### Screening crystals that contain strontium by effective electron mass

Which of the 11 crystals that contain strontium has an effective electron mass of 0.268 mₑ, within 0.040 mₑ, is found by calculating candidates in turn with PBEsol in VASP.

For each candidate, the minimum direct gap is already available from previous calculations:

| candidate | structure | minimum direct gap (eV) |
|---|---|---|
| CsSrCl3 | cubic perovskite | 5.145 |
| SrAg2Se2 | P-3m1 | 0.408 |
| SrSc2ZrO6 | P2_1/c | 3.032 |
| Sr2Cu2SeSF2 | P4mm | 1.468 |
| SrZrAl2O6 | Imm2 | 3.468 |
| SrZnAsF | P4/nmm | 0.675 |
| Sr3SeS2 | P-3m1 | 2.610 |
| Sr2ZrHfO6 | I4/m | 3.915 |
| Sr2ZnTeO6 | I4/m | 1.714 |
| SrSc2ZrO6 | I-42m | 2.832 |
| SrYbMg4Sb4 | P2/m | 0.698 |

Among crystals that contain strontium, a larger minimum direct gap has mostly gone with a larger effective electron mass in earlier results. The search uses this as a guide. The search begins with Sr2ZrHfO6, which gives 0.660 mₑ. The value is above the target. The next candidate, SrZrAl2O6, has a smaller minimum direct gap of 3.468 eV and yields 1.171 mₑ. The result for SrZrAl2O6 moved away from the target, against the rule of thumb. The minimum direct gap is therefore not all that counts. The search continues. Since the value exceeds the target, we move to a smaller minimum direct gap and take SrSc2ZrO6 (I-42m), whose minimum direct gap is 2.832 eV. The result is 5.958 mₑ. Contrary to the rule of thumb, SrSc2ZrO6 (I-42m) lies further from the target. Hence the minimum direct gap does not decide alone, and the search goes on. To lower the result, SrZnAsF is taken next, with a smaller minimum direct gap of 0.675 eV. It gives 0.222 mₑ. The linear estimate from the last two results is a minimum direct gap of about 0.692 eV. The closest remaining candidate is SrYbMg4Sb4, at 0.698 eV, which gives 0.257 mₑ. This is the crystal that was looked for. The search took five runs.